The question was at which share of In replaced by Pb the lattice parameter a of InO (I4/mmm) reached 4.028 Å, within 0.004 Å. I answered it with calculations using BEEF-vdW in VASP. The set of settings open to calculation was 0, 5.56, 10 and 25 %, and nothing else.

The first run, at 0 %, gave 3.995 Å.

The result from the first run, made at an end setting, was too low. Because no setting existed past that end, the search could only continue in one direction, and 10 % gave 4.028 Å.

That was within the tolerance of the target, so the search stopped there.